The band gap of BN (P6_3/mmc) as a function of strain along [1-100] under uniaxial stress

The task is to find the strain along [1-100] under uniaxial stress at which BN (P6_3/mmc) has a band gap of 3.495 eV, to within 0.005 eV. Calculations with rVV10, run in Quantum ESPRESSO, are used for this. Only the settings -1.5, -0.75, 0, +0.75 and +1.5 % can be computed.

The first run, at 0 %, gives 3.552 eV. The result exceeds the target, but from one run alone the direction of change is unknown. A second run at -0.75 % gives 3.573 eV.

The last two results, joined by a straight line, meet the target at about +2.04 %. At +1.5 %, the available setting closest to this, the result is 3.496 eV. This agrees with the target of 3.495 eV to within the tolerance, which ends the search after three runs.

For reference, the runs described so far are listed below in chronological order.

```
strain (%),band gap (eV)
0,3.552
-0.75,3.573
1.5,3.496
```